Among 12 films that contain cadmium, one with a surface energy within 0.05 J/m² of 0.41 J/m² is sought. Calculations are performed with SevenNet-0 in SevenNet for a single candidate at a time.

Values of the mean nearest-neighbour distance from earlier calculations are listed below for all candidates.

| candidate | crystal structure | film | mean nearest-neighbour distance (Å) |
|---|---|---|---|
| CdSnO3(001) | Pnma | 11.1 Å | 2.1223 |
| CdAg(110) | CsCl type | 4.7 Å | 3.0028 |
| Mg3Zn2CdO6(10-10) | P31m | 5.0 Å | 1.9375 |
| Cd5TeSe2S2(100) | I-4m2 | 8.6 Å | 2.5878 |
| Mg2ZnCdO4(11-20) | R-3m | 4.6 Å | 2.0936 |
| Cd2TeSe(100) | Pmn2_1 | 8.9 Å | 2.6848 |
| MgCd2S3(11-20) | P3m1 | 6.1 Å | 2.4618 |
| CdCo2Si(110) | P4/mmm | 5.9 Å | 2.4381 |
| CdSiN2(010) | Pna2_1 | 6.7 Å | 1.8301 |
| CdTe(10-10) | wurtzite | 16.1 Å | 2.8278 |
| Mg2ZnCdS4(11-20) | R-3m | 5.5 Å | 2.4474 |
| Mg2Cd(001) | Cmcm | 7.6 Å | 3.0545 |

In earlier results for films that contain cadmium, the crystals with a larger mean nearest-neighbour distance mostly have a lower surface energy. The search makes use of this.

The search begins with CdTe(10-10), which gives 0.16 J/m².

The value is below the target. A smaller mean nearest-neighbour distance is therefore sought, and Cd5TeSe2S2(100) (2.5878 Å) is calculated next, giving 0.25 J/m².

According to a linear estimate based on the last two results, the target corresponds to a mean nearest-neighbour distance of about 2.1611 Å. CdSnO3(001), at 2.1223 Å, is the closest candidate remaining and gives 1.05 J/m².

A linear estimate from the two latest results gives a mean nearest-neighbour distance of approximately 2.4947 Å. Of the candidates not yet calculated, MgCd2S3(11-20) lies nearest at 2.4618 Å, and it yields 0.47 J/m².

No untried candidate has a mean nearest-neighbour distance between 2.4618 Å and 2.5878 Å, which is the range indicated by the results so far and by the rule guiding the search. The search is therefore closed after four runs. The closest result was 0.47 J/m², for MgCd2S3(11-20).